This part records a search among 15 crystals that contain scandium for a formation energy of -2.0408 eV/atom, within 0.1000 eV/atom. Each candidate was calculated on its own with r2SCAN in VASP 6.6.1. Earlier calculations give the mean nearest-neighbour distance for all candidates. I list them below.

<table>
<tr><th>candidate</th><th>structure</th><th>mean nearest-neighbour distance (Å)</th></tr>
<tr><td>ScTlAg2S4</td><td>I-4</td><td>2.4949</td></tr>
<tr><td>KScHf2O6</td><td>Amm2</td><td>2.0849</td></tr>
<tr><td>Y3Sc3FeP2</td><td>Amm2</td><td>2.7643</td></tr>
<tr><td>Mg2Sc</td><td>P6_3/mmc</td><td>3.2023</td></tr>
<tr><td>ScTi2AgO6</td><td>I-42m</td><td>2.0337</td></tr>
<tr><td>ScCuSn2O6</td><td>Amm2</td><td>2.0074</td></tr>
<tr><td>Sc2O3</td><td>P4_2/mcm</td><td>2.0922</td></tr>
<tr><td>Sc2ZnGa</td><td>P4/mmm</td><td>2.8875</td></tr>
<tr><td>Sc3Cu</td><td>Cu3Au type</td><td>3.0682</td></tr>
<tr><td>ScTlSe2</td><td>I4/mcm</td><td>2.8156</td></tr>
<tr><td>ScP2S4I</td><td>P4/mmm</td><td>2.4157</td></tr>
<tr><td>ScInN2</td><td>Amm2</td><td>2.2622</td></tr>
<tr><td>ScGaCu2O4</td><td>P-3m1</td><td>1.8941</td></tr>
<tr><td>Sc3GaN4</td><td>R-3m</td><td>2.2113</td></tr>
<tr><td>Sc2PbB2S7</td><td>R32</td><td>2.0393</td></tr>
</table>

I chose candidates using a trend from earlier results for crystals that contain scandium. Within this group, a larger mean nearest-neighbour distance is mostly accompanied by a higher formation energy.

I started with Y3Sc3FeP2, whose formation energy came out as -0.7197 eV/atom. That is too high, so I moved to a crystal with a smaller mean nearest-neighbour distance: ScInN2, at 2.2622 Å. It gave -1.0407 eV/atom. Since the result was too high, the next candidate needed a smaller mean nearest-neighbour distance. I chose ScGaCu2O4, with 1.8941 Å, and got -2.0455 eV/atom. With this result within the tolerance, the search is over after three runs, and this is the crystal I was after.